# Screening of crystals of space group Cm for a target Debye temperature

Target: a Debye temperature of 385.3 K, within 5.0 K, among 11 crystals of space group Cm. Each candidate is calculated in turn with EAM in LAMMPS 22 Jul 2025. Known in advance for all candidates is the mean atomic mass, given in the following table.

```
candidate  mean atomic mass (u)
Fe3CoNi3                     58
Co2Ni3Cu                     60
CoPd2Pt                     117
CoNiPd2                      83
Fe2CoNi                      57
CoCu                         61
Cu4AgPt                      93
FeCoPd4                      90
Ti2Al3Cu                     40
Co4NiCu                      60
FePd5                        98
```

The choice was guided by earlier results for crystals of space group Cm: where the mean atomic mass is higher, the Debye temperature is mostly lower.

First candidate: FePd5. Result: 297.1 K. The result is too low, so a crystal with a lower mean atomic mass is taken next: Co2Ni3Cu, with 60 u. It gives 418.8 K. The last two results, joined by a straight line, point to a mean atomic mass of about 70 u. Nearest among those left is CoCu (61 u), which gives 384.4 K. The crystal sought has been found.